# Finding the strain along [110] under uniaxial stress that gives GaAlN2 (P4/mmm) the wanted minimum direct gap

For GaAlN2 (P4/mmm), the task is to tune the strain along [110] under uniaxial stress until the minimum direct gap is 2.15 eV to within 0.01 eV. The calculations were done with PBEsol in VASP 6.6.1. We can only run at -0.5, 0, +0.5 and +1 %, which means the closest match among those is the best we can report.

The first setting tried is +1 %, which gives 2.08 eV.

That first value was too low, and because it came from the setting at the edge of the range, there's just one direction left to try. +0.5 % came next and gave 2.15 eV. This one is inside the tolerance, which ends the search.